Which of the films that contain silicon has the wanted work function

Here we search 11 films that contain silicon for a work function of 4.493 eV, allowing 0.050 eV. The calculations use PBE in VASP and treat one candidate at a time.

Earlier calculations provide the mean nearest-neighbour distance of every candidate, which we collect here.

| candidate | crystal structure | film | mean nearest-neighbour distance (Å) |
|---|---|---|---|
| Al2Si(10-10) | CdI2 type | 17.2 Å | 2.710 |
| CaSi(001) | Cmcm | 9.7 Å | 2.751 |
| HfCoSi(110) | – | 8 Å, Co at the surface | 2.376 |
| ZrPtSi(110) | half-Heusler | 4.3 Å | 2.525 |
| TiTaSi2(100) | Immm | 5.4 Å | 2.580 |
| HfTiSi2Ge2(100) | C2 | 6.6 Å | 2.623 |
| CoNiSi2(001) | P2_1 | 13.4 Å | 2.320 |
| SrAlCdSi2(11-20) | P3m1 | 8.6 Å | 2.673 |
| HfPtSi2(010) | Pmc2_1 | 13.6 Å | 2.543 |
| Pt2Si(100) | I4/mmm | 9.9 Å | 2.460 |
| NiRuSiGe(001) | P2_1 | 9.5 Å | 2.374 |

In earlier results for films that contain silicon, crystals whose mean nearest-neighbour distance is larger mostly have a work function that is smaller. This gives us a reasonable order in which to try the candidates.

The calculation for CoNiSi2(001) comes first and gives 4.745 eV. That lies above the target, so we look for a larger mean nearest-neighbour distance. The choice is HfCoSi(110), whose mean nearest-neighbour distance is 2.376 Å, and the result is 3.739 eV. The last two results give a linear estimate. The target should lie at a mean nearest-neighbour distance of about 2.334 Å. Among those left, NiRuSiGe(001) is closest at 2.374 Å. It yields 4.660 eV. So the search ends without a match. Taking the results so far together with the rule that guided the search, the crystal we want should have a mean nearest-neighbour distance between 2.374 Å and 2.376 Å, yet none of the candidates we have not tried falls in that range. The closest we came was NiRuSiGe(001), at 4.660 eV.